Screening crystals of space group P2/m for a target transverse speed of sound

Using MACE-MPA-0 in MACE 0.3.16, we look for a crystal with a transverse speed of sound of 1.589 km/s, within 0.080 km/s, among 9 crystals of space group P2/m. The candidates are calculated one by one. From earlier calculations we already know the mean nearest-neighbour distance of every candidate. Here they are:

```
candidate   mean nearest-neighbour distance (Å)
ScAlCu2O4                                  1.89
NiAu2Pt                                    2.76
BaSrAs4O12                                 1.95
HfNb3                                      2.85
TiNb3                                      2.83
NaW2S4                                     2.49
Ru5Si3Ge2                                  2.55
ZrNb3                                      2.84
Y6ScGaN8                                   2.36
```

To choose the next candidate, we use a trend seen in earlier results for crystals of space group P2/m: those with a larger mean nearest-neighbour distance mostly have a lower transverse speed of sound.

Our first run is for Y6ScGaN8, which gives 3.853 km/s.

Since we are above the target, we move to a larger mean nearest-neighbour distance and try HfNb3, with a mean nearest-neighbour distance of 2.85 Å. This gives 1.443 km/s.

Fitting a straight line through the last two results, the target lies near a mean nearest-neighbour distance of 2.82 Å. So we try TiNb3, with a mean nearest-neighbour distance of 2.83 Å, and obtain 1.477 km/s.

The value is too low, so we choose NiAu2Pt, which has a smaller mean nearest-neighbour distance of 2.76 Å. The calculation gives 1.579 km/s.

We are within the tolerance now, so the search stops here with this crystal after four runs.